For Sr (bcc), I searched for the share of Sr replaced by Li that gives a mean nearest-neighbour distance of 3.7432 Å within 0.0500 Å, using calculations with PBEsol in GPAW 26.7.0. My calculations are limited to the settings 0, 25, 50, 75 and 100 %.

The first calculation was at 0 %, and the result was 4.0413 Å.

Since I had started at one end of the range and the result was too high, I could only move in one direction. I chose 25 % next, and it gave 3.8965 Å.

From a linear estimate based on the last two runs, the target should be at about 51 %. I ran the closest available setting, 50 %, and got 3.6281 Å.

So the search ended here. The settings 25 % and 50 % are next to each other, and their results bracket 3.7432 Å without either being close enough. I report 50 % as the closest, with 3.6281 Å. Drawing a straight line between the two results, I estimate that the target would be reached at about 39 %.